The question here is which of 11 crystals of three elements has an effective electron mass of 0.33 mₑ, within 0.01 mₑ. The effective electron mass is calculated with WC in ABINIT, one candidate at a time. The crystal structures were relaxed beforehand with a different method, r2SCAN. From earlier calculations, the minimum direct gap of each candidate is already known. Here they are:

| candidate | structure | minimum direct gap (eV) |
|---|---|---|
| CsLi3S2 | P-3m1 | 2.82 |
| Ga2BP3 | Imm2 | 1.11 |
| K3AuO | Pm-3m | 0.58 |
| HfSiO4 | P-42_1m | 3.07 |
| MgZn3O4 | P3m1 | 1.11 |
| CsAu3S2 | P-3m1 | 2.18 |
| HfSnO3 | cubic perovskite | 1.72 |
| ScInN2 | Pmn2_1 | 1.57 |
| Si3SnO8 | C2/m | 3.39 |
| KPbCl3 | cubic perovskite | 1.95 |
| CsCu3S2 | P-3m1 | 1.67 |

What helps here is that, for crystals of three elements, earlier results show a larger minimum direct gap mostly going with a larger effective electron mass. I picked candidates on that basis. The first candidate was MgZn3O4, with an effective electron mass of 0.20 mₑ. Since the result is below the target, I moved to a larger minimum direct gap and took ScInN2 (1.57 eV), which gave 0.34 mₑ. Since that is close enough to 0.33 mₑ, this crystal is the one the search was meant to find, and the search ends after two runs.